For TiNb (R-3m), we search for the pressure that gives a volume per atom of 17.70 Å³ within 0.06 Å³. The runs use PBE in VASP 6.6.1. Calculations are available only at 0, 2.5, 5 and 10 GPa.

We start at 10 GPa. This gives 16.85 Å³. The value so far is too low. Since pressure lowers the volume per atom, the next run uses 5 GPa. It gives 17.37 Å³. A linear estimate from the last two runs gives about 1.8 GPa. We run at 2.5 GPa, the closest setting, and obtain 17.67 Å³. The tolerance is met, and the search ends here.